A crystal with a target longitudinal speed of sound among crystals that contain tin

Here 12 crystals that contain tin are screened for a longitudinal speed of sound of 8.460 km/s, within 0.080 km/s. The longitudinal speed of sound of each candidate is computed separately with MACE-MPA-0+D3(BJ) in MACE 0.3.16. For each candidate, the volume per atom is available from earlier calculations. The table that follows gives these values.

| candidate | volume per atom (Å³) |
|---|---|
| Ba3Ti2SnO9 (Amm2) | 13.546 |
| Zn4SiSnO8 (F-43m) | 10.923 |
| Si3Ge2SnN8 (Pm) | 11.918 |
| KLaHfSnO6 (P4mm) | 13.647 |
| Sr6GeSnO2 (Pmma) | 25.665 |
| SnSiO4 (Cmmm) | 10.053 |
| Ba2Zr3HfSn2O12 (Cm) | 14.966 |
| Ba4Hf2TiSnO12 (I4/mmm) | 14.102 |
| Ba3Sn2O7 (I4/mmm) | 15.708 |
| SrSn2PbO6 (Pmm2) | 13.803 |
| SrCaSn2O6 (Fm-3m) | 13.422 |
| BaSnO3 (cubic perovskite) | 14.371 |

Among crystals that contain tin, a larger volume per atom mostly goes with a lower longitudinal speed of sound, as earlier results show. The search uses this to choose the next candidate.

1. The first candidate, Zn4SiSnO8, gives 6.293 km/s.
2. A result that is too low calls for a smaller volume per atom. The candidate SnSiO4 has 10.053 Å³. It yields 8.460 km/s.

The result meets the target of 8.460 km/s within the tolerance. This crystal is the one sought, and the search ends after two runs.